Which of 10 crystals that contain iron has a density of 5.340 g/cm³, within 0.200 g/cm³? The density is calculated with r2SCAN in the unnamed code, one candidate at a time. Below, each candidate is listed with its mean atomic mass, which is known beforehand.

```
candidate  structure  mean atomic mass (u)
FeSbO4         I-4m2                    40
FePt       CsCl type                   125
Fe5Ni4Pt      P4/mmm                    71
Ba2NbFeO6     P4/mmm                    52
Lu2Fe3Si5       Ibam                    66
FeCo8Ni3       P-31m                    59
La2InFeO6        R-3                    54
Fe2Co3Cu3       P4mm                    60
HfFe3           R-3m                    87
FePdB2        Pmn2_1                    46
```

The choice is guided by earlier results for crystals that contain iron, in which a higher mean atomic mass mostly comes with a higher density.

1. The first candidate is La2InFeO6, with a density of 6.891 g/cm³.
2. This is too high, so the next candidate should have a lower mean atomic mass: FeSbO4, with 40 u. It gives 5.415 g/cm³.

No further crystals need to be checked, since this one is within the tolerance of the target.